# What biaxial strain in the (100) plane gives AlGa2As2P (I-4m2) the mean nearest-neighbour distance we are after

You wanted to know what biaxial strain in the (100) plane brings the mean nearest-neighbour distance of AlGa2As2P (I-4m2) to 2.39 Å, give or take 0.01 Å. I ran GFN1-xTB calculations in tblite to find out. The set-up only allows runs at -3.6, -2.4, -1.2 and 0 %, so I can't check any intermediate values.

I started at 0 %, which gave 2.43 Å. So far the value had come out too high. As stretching a crystal usually moves its atoms apart, the sensible next step was -2.4 %, and that run gave 2.41 Å.

The last step helped but fell short, so the next run went further, to -3.6 %. The result was 2.39 Å. That falls within the tolerance, so no further runs were needed.